We search 9 crystals of space group P3m1 that contain sulfur for a static permittivity of 8.10, within 0.06, and calculate the static permittivity for one candidate at a time with PBEsol in the unnamed plane-wave code. The following table shows the band gap of the candidates, which earlier calculations provide.

\begin{tabular}{lr}
\hline
candidate & band gap (eV) \\
\hline
Zn2BeSe2S & 1.885 \\
Mg8Se3S5 & 2.575 \\
MgZn5Se2S4 & 1.599 \\
Mg3Zn3Se2S4 & 1.700 \\
Mg2ZnCdS4 & 1.921 \\
Zn3CdSeS3 & 1.316 \\
La2HSeSF & 1.713 \\
MgCdS2 & 1.900 \\
Zn8Se3S5 & 1.423 \\
\hline
\end{tabular}

Earlier results for crystals of space group P3m1 that contain sulfur show that those with a larger band gap mostly have a lower static permittivity. I use this to guide the choice.

For the first candidate, Mg8Se3S5, we obtain 6.98. The value falls short of the target. We therefore try Mg2ZnCdS4, which has a smaller band gap of 1.921 eV, and obtain 8.07. That is close enough to 8.10, and the search ends with this crystal.